At which thickness of a film with (0001) faces does the electron affinity of LiNbO3 (R-3) reach 1.97 eV, within 0.01 eV? Calculations with HSE06@PBE in GPAW answer this. The crystal structures had been relaxed with PBEsol before these calculations. The possible settings are 4.7, 9.5, 14.2 and 18.9 Å. Values between them were not calculated.

A first calculation at 18.9 Å yields 1.99 eV. A result that is too high at an extreme setting leaves settings on one side only. The search therefore continued with 14.2 Å. This run gave 1.97 eV. This is close enough to the target. The search took two runs in all.